Screening of crystals of space group I-4 for a target elastic constant C11

From a set of 15 crystals of space group I-4, a crystal with an elastic constant C11 of 229 GPa, within 10 GPa, is to be found by successive SevenNet-0 calculations with SevenNet 0.13.0. The formation energy of each candidate, as known from earlier calculations, is listed in the following table.

```
candidate,formation energy (eV/atom)
ZrHfGeSnO8,-2.5499
Zr2TiSiO8,-3.1353
ZnAlGaSe4,-0.7493
ZrHfNb2O8,-2.8649
YTaSi2O8,-2.9218
Zr2NbSiO8,-2.9386
ZnAgSbO4,-1.0251
Zr2HfSiO8,-3.2456
Al5As4P,-0.5264
MgGa2Te4,-0.5158
Ti2SiGeO8,-2.5027
Si9Ge,-0.0042
NiCu2PbS4,-0.2473
MgGa2Se4,-0.7978
SnSiO4,-2.0965
```

In previous results for crystals of space group I-4, the formation energy and the elastic constant C11 tend to move in opposite directions, so a higher formation energy is taken to indicate a lower elastic constant C11 when candidates are selected.

1. The search begins with Al5As4P, for which an elastic constant C11 of 117 GPa is calculated.
2. As the result is too low, ZnAgSbO4 is calculated next, its formation energy of −1.0251 eV/atom being lower. It yields 64 GPa.
3. Contrary to expectation, the result for ZnAgSbO4 departs further from the target. The formation energy thus provides only a partial guide, and the search goes on. As the result is too low, ZrHfGeSnO8 is calculated next, its formation energy of −2.5499 eV/atom being lower. It yields 234 GPa.

This result is within the tolerance, so this crystal was identified as the one sought.